The task is to find, among 12 crystals of space group P-4m2, one with a lattice parameter c of 6.39 Å, give or take 0.06 Å. Candidates are calculated one by one with optB86b-vdW in VASP 6.6.1. The mean atomic mass of each candidate is already known, and is listed below.

| candidate | mean atomic mass (u) |
|---|---|
| Ge2SnPb | 117.79 |
| GaAgSe2 | 83.88 |
| SiGe2Pb | 95.14 |
| ZrHfSe4 | 97.60 |
| SiGe2C | 46.34 |
| GaInBi2 | 150.63 |
| Ge3C | 57.48 |
| MgGeP2 | 39.72 |
| Al2AsP | 39.96 |
| GaInSb2 | 107.02 |
| B2AsN | 27.64 |
| ZrHfO4 | 55.62 |

Looking at earlier results for crystals of space group P-4m2, a higher mean atomic mass generally comes with a larger lattice parameter c. This trend, limited to crystals of space group P-4m2, shapes the search. Beginning with SiGe2C, we obtain a lattice parameter c of 5.17 Å. That is too low, so the next candidate should have a higher mean atomic mass: GaInSb2, with 107.02 u. It gives 6.38 Å. This crystal is the one the search set out to find.